Locating the strain along [001] under uniaxial stress at which Sr2TiNbO6 (P4/mmm) attains a required mean nearest-neighbour distance

We sought the strain along [001] under uniaxial stress at which the mean nearest-neighbour distance of Sr2TiNbO6 (P4/mmm) reaches 2.1563 Å, within 0.0010 Å, using PBE calculations in VASP. Runs are available at -2, -1, 0, +1 and +2 % and at no other settings.

A calculation at 0 % gives a value of 2.1481 Å. Because stretching a crystal usually moves its atoms apart, a result that is too low points towards +2 %. The calculation at that setting gives 2.1566 Å. This meets the target within the tolerance, and the search is therefore complete.